At which thickness of a film with (11-20) faces does ZrTaCN (R3m) have a work function of 3.47 eV, within 0.02 eV? To find out, we run PBE calculations in Quantum ESPRESSO 7.5 at several settings. Calculations are available only at 4.8, 6.4, 8 and 9.6 Å, so the answer has to be chosen from among these settings.

A first calculation at 8 Å yields 3.35 eV.

The result falls short of the target, and one run cannot tell us which way to go. A second run at 9.6 Å gives 3.31 eV.

The direction was wrong. Going to the other side, to 6.4 Å, yields 3.48 eV.

This is within the tolerance, so the search ends here after three runs.